**Which of the films with (001) faces has the required ionisation energy**

We seek, among 9 films with (001) faces, a crystal whose ionisation energy is 6.338 eV to within 0.100 eV. Each candidate is calculated in turn using r2SCAN in VASP. The crystal structures were relaxed beforehand with PBE. From earlier calculations, the candidates have the following band gap:

| candidate | crystal structure | film | band gap (eV) |
|---|---|---|---|
| ScAlO3(001) | Pnma | 9.9 Å | 4.04 |
| HfSi2O6(001) | – | 8 Å, Hf at the surface | 1.46 |
| LuN(001) | rock salt | 14.3 Å | 0.62 |
| Ag2CO3(001) | P2_1/m | 15.0 Å | 1.07 |
| SnSe2(001) | Fd-3m | 5.5 Å | 0.86 |
| KF(001) | rock salt | 16.3 Å | 6.00 |
| Si5Se2O8(001) | – | 9 Å, Se at the surface | 2.83 |
| YNbO4(001) | P2/c | 10.6 Å | 3.81 |
| RbBH4(001) | F-43m | 17.4 Å | 6.36 |

The choice is guided by a trend seen in earlier results for films with (001) faces: a larger band gap mostly comes with a higher ionisation energy.

1. The first run concerns RbBH4(001) and gives 6.856 eV.
2. The value exceeds the target, so the choice moves to a smaller band gap. ScAlO3(001) (4.04 eV) gives 6.633 eV.
3. The line through the two most recent results reaches the target near a band gap of 0.97 eV. We take Ag2CO3(001) (1.07 eV) and obtain 6.342 eV.

This crystal is the one sought, and the search ends.